Which biaxial strain in the (0001) plane gives BiSbTe2 (P3m1) the wanted mean nearest-neighbour distance

I looked for the biaxial strain in the (0001) plane that brings the mean nearest-neighbour distance of BiSbTe2 (P3m1) to 3.084 Å, within 0.002 Å, using PBE+D3(BJ) in VASP and trying one setting after another. Runs are possible only at -1.2, 0, +1.2 and +2.4 %, so that is the set of settings to choose from.

The first run, at 0 %, gave 3.060 Å. Since the value was too low and stretching a crystal usually moves its atoms apart, the sensible next step was +2.4 %. It gave 3.083 Å. Since this lies within the tolerance, the search was complete after two runs.